Ga4InAs2P3 (R3m), mean nearest-neighbour distance. Want 2.380 Å, within 0.002 Å. Will scan biaxial strain in the (10-10) plane. MACE-MPA-0+D3(BJ) calculations in MACE 0.3.16. Settings are limited to -2, -1, 0, +1 and +2 %. Other values cannot be run.

First calculation at −2 % gives 2.370 Å. So far the value is too low. We know that stretching a crystal usually moves its atoms apart. That points to 0 %, which gives 2.393 Å. From a straight line through the last two results: about −1.1 %. Nearest setting, −1 %, gives 2.381 Å. This is within the tolerance of the target. The search ends.

Full list of runs, in sequence:

<table>
<tr><th>strain (%)</th><th>mean nearest-neighbour distance (Å)</th></tr>
<tr><td>−2</td><td>2.370</td></tr>
<tr><td>0</td><td>2.393</td></tr>
<tr><td>−1</td><td>2.381</td></tr>
</table>